Let's find, for AlMoB (Cmcm), the pressure at which the density is 6.413 g/cm³, allowing 0.020 g/cm³ either way. The calculations are done with r2SCAN in VASP. Before guessing, remember that the setting can only be 0, 5, 10 and 15 GPa, because those are the runs we are able to do.

Starting with 15 GPa, the result is 6.789 g/cm³. With the value too high, and given that pressure raises the density, the next setting to try is 5 GPa. It gives 6.538 g/cm³. From a linear estimate based on the last two runs, the target should be near 0.0 GPa, so the next run is at 0 GPa, the nearest available, giving 6.401 g/cm³. Here the result is inside the tolerance, and the search is done after three runs.